The task is to find which of 9 crystals of space group Pm that contain nitrogen has a band gap of 3.125 eV, within 0.080 eV. The band gap is calculated with HSE06@PBE in GPAW, one candidate at a time. The structures used here are not relaxed with the present method but had been relaxed earlier with PBE. The table below gives the mean atomic mass of each candidate, which is known beforehand.

| candidate | mean atomic mass (u) |
|---|---|
| Si3GeSnPbN8 | 42.49 |
| ZrSiGeN4 | 35.42 |
| La2Y2N3F3 | 55.46 |
| Si5GeN8 | 23.22 |
| Al3GaIn4N8 | 45.13 |
| Si3Ge2SnN8 | 32.88 |
| AlGaSb2N4 | 49.53 |
| Si3GePb2N8 | 48.81 |
| SiGeSn4N8 | 49.12 |

The choice is guided by what earlier results show for crystals of space group Pm that contain nitrogen: a higher mean atomic mass usually comes with a smaller band gap.

First we calculate Si3Ge2SnN8, which gives 3.731 eV. This is too high, so the next candidate should have a higher mean atomic mass: ZrSiGeN4, with a mean atomic mass of 35.42 u. It gives 3.145 eV. This is the crystal we sought: ZrSiGeN4, with 3.145 eV, found after two runs.